The aim here is to find the strain along [110] under uniaxial stress at which the mean nearest-neighbour distance of Ba2TiSnO6 (Fm-3m) reaches 2.1359 Å, to within 0.0020 Å. This was done with calculations using HSE06 in VASP. Because the available runs cover just -4.5, -3, -1.5 and 0 %, the question can only be answered to the resolution of these settings.

Starting at 0 % gives a value of 2.1624 Å. It is known that stretching a crystal usually moves its atoms apart. As the result up to this point was too high, this pointed towards -1.5 %, which gave 2.1488 Å. A straight line through the last two runs reaches the target at about -2.9 %. The nearest available setting is -3 %, which gives 2.1352 Å. Since this is within the tolerance, the search stopped at this point, having taken three runs.

All the calculations mentioned so far are collected in the table below, in chronological order.

| strain (%) | mean nearest-neighbour distance (Å) |
|---|---|
| 0 | 2.1624 |
| -1.5 | 2.1488 |
| -3 | 2.1352 |